Find one of 16 crystals that contain gallium whose volume per atom is 18.2 Å³, within 0.6 Å³. You compute the candidates one after another using revTPSS in VASP. The table gives the mean atomic mass, already known, for every candidate.

```
candidate    structure  mean atomic mass (u)
Ga3InSbP3           Cm                 67.33
GaIn2As3         I-4m2                 87.35
AlGa2AsN2         P3m1                 44.89
GaIn2As3          P3m1                 87.35
ScAlGa2O6           R3                 30.74
GaInAs2          P-4m2                 83.60
ScAlGa2N4        P-42m                 33.43
GaIn2N3           P3m1                 56.90
MgGaB2C2          Pmm2                 23.28
AlGaSbN          P-6m2                 58.12
Ga4InAs5           I-4                 76.83
Ga2AsP            P3m1                 61.34
Al2Ga2InAs5         Cm                 68.28
GaRu         CsCl type                 85.40
GaIn2P3           P3m1                 65.38
Ga2SbN            P3m1                 68.80
```

For crystals that contain gallium, previous calculations show that mean atomic mass and volume per atom mostly rise together. A higher mean atomic mass thus points to a larger volume per atom, and we choose accordingly. The first candidate is ScAlGa2N4, and its volume per atom comes out as 12.0 Å³. The result lies below the target. You move to a higher mean atomic mass and pick GaIn2N3 (56.90 u), which yields 14.4 Å³. The value is too low. Next is Ga2SbN, whose mean atomic mass of 68.80 u is higher, and the result is 17.9 Å³. The value is close enough to 18.2 Å³, so this crystal is the answer.